The question addressed here is at which share of Cd replaced by Hg the density of Cd4Te3Se (Cm) reaches 5.9 g/cm³, within 0.1 g/cm³. It is answered by PBE calculations in CP2K. Calculations can be carried out only at 0, 25, 50, 75 and 100 %.

The first run, at 50 %, gives 6.4 g/cm³. As the result is too high and its dependence on the setting is not yet known, a second run follows at 0 %, which yields 5.4 g/cm³. A straight line through the last two runs reaches the target at about 25 %. The nearest available setting, 25 %, gives 5.9 g/cm³. Since this is within the tolerance, the search terminates here, having required three runs.